Finding the strain along [111] under uniaxial stress that gives TiN (rock salt) a set Drude plasma energy

The strain along [111] under uniaxial stress is sought at which the Drude plasma energy of TiN (rock salt) comes to 7.80 eV (tolerance 0.01 eV). Method: PBEsol in VASP. The search is restricted to the settings -2, -1, 0, +1 and +2 %.

The first run, at 0 %, gives 7.89 eV.

The value exceeds the target. A second run at −2 %, to find the direction, gives 7.97 eV.

The last two runs, joined by a straight line, point to about +2.2 %. At +2 %, the closest available, the result is 7.80 eV.

This meets the target: +2 % gives 7.80 eV, after three runs.